Band gap across crystals that contain sodium: finding a crystal with a set value

Among 11 crystals that contain sodium, we search for one with a band gap of 1.656 eV within 0.100 eV, calculating each candidate separately with r2SCAN in the unnamed code.

Before starting, we collect the formation energy of each candidate from earlier calculations in a table.

\begin{tabular}{lrr}
\hline
candidate & structure & formation energy (eV/atom) \\
\hline
NaBiO3 & C2/m & -1.24 \\
NaScZn4As4 & P2/m & -0.61 \\
NaLiI6O16 & P-4 & -0.59 \\
NaSb & P6\_3/mmc & 0.27 \\
NaAu7O4 & C2/m & -0.20 \\
NaTi2BiO6 & P4mm & -2.64 \\
NaSrHg2 & Heusler & -0.40 \\
RbNaCuBr4 & I-4m2 & -1.22 \\
Na4Cd2CS2 & P4/mmm & -0.17 \\
Na4AgAu3Te2Se2 & Fmm2 & -0.56 \\
NaSc2AgTe4 & P4/mmm & -1.00 \\
\hline
\end{tabular}

To guide the choice, we use a trend from earlier results for crystals that contain sodium: those with a higher formation energy mostly have a smaller band gap. For NaAu7O4, the first candidate, the result is 0.916 eV. To bring the value up, the next candidate has a lower formation energy: NaScZn4As4 (-0.61 eV/atom). It returns 0.200 eV. Against the rule of thumb, the result for NaScZn4As4 moved away from the target, so formation energy is not all that counts. The search continues. As the value falls short of the target, the next candidate should have a lower formation energy. This is NaBiO3, at -1.24 eV/atom, which gives 1.622 eV. That result matches the target of 1.656 eV, and the search stops after three runs.